Candidates among films that contain tin for a chosen surface energy

Which of 14 films that contain tin has a surface energy of 1.03 J/m², to within 0.06 J/m²? Each candidate is calculated in turn with r2SCAN in the unnamed code.

Previously calculated values of the mean nearest-neighbour distance are as follows for each candidate.

\begin{tabular}{lrrr}
\hline
candidate & crystal structure & film & mean nearest-neighbour distance (Å) \\
\hline
Mg3Sn(0001) & P6\_3/mmc & 7.7 Å & 3.1328 \\
Sn2Te5(010) & C2/m & 8.6 Å & 2.8180 \\
Ni3Ag2Sn2(010) & Cm & 8.0 Å & 2.5003 \\
BeSnSb2(110) & I-42d & 14.9 Å & 2.5389 \\
Mg2SnO4(100) & Pbam & 7.8 Å & 1.9814 \\
La2Ni2Sn(100) & P4/mbm & 3.7 Å & 2.5097 \\
Si3Ge3Sn2C2(11-20) & R3m & 3.7 Å & 2.0935 \\
Si3GeSnC3(11-20) & P3m1 & 5.0 Å & 1.9259 \\
InAuSn(001) & C2/m & 11.6 Å & 2.8091 \\
SnSiO4(100) & P-42\_1m & 4.5 Å & 1.6813 \\
IrSnSe(010) & P2\_1/c & 9.5 Å & 2.4767 \\
Li2SnN2(11-20) & P-3m1 & 4.9 Å & 2.0677 \\
Nb2VSn(010) & Ama2 & 11.0 Å & 2.5836 \\
Ag2SnTe2Se(010) & Cmc2\_1 & 13.4 Å & 2.6749 \\
\hline
\end{tabular}

Earlier results for films that contain tin show that those with a larger mean nearest-neighbour distance mostly have a lower surface energy, which guides the choice of candidate.

1. The first calculation, for Sn2Te5(010), gives a surface energy of 0.30 J/m².
2. Since this lies below the target, the next candidate is IrSnSe(010), with a smaller mean nearest-neighbour distance of 2.4767 Å. It gives 1.18 J/m².
3. On a linear estimate, the target corresponds to a mean nearest-neighbour distance near 2.5349 Å. Among the remaining crystals BeSnSb2(110) is closest, at 2.5389 Å, and its result is 0.70 J/m².
4. The value is below the target. The next candidate has a smaller mean nearest-neighbour distance: Ni3Ag2Sn2(010), at 2.5003 Å, which gives 1.12 J/m².
5. This is too high, so a crystal with a larger mean nearest-neighbour distance is tried next: La2Ni2Sn(100), whose mean nearest-neighbour distance is 2.5097 Å. It gives 1.06 J/m².

That matches the target of 1.03 J/m², and the search stops after five runs.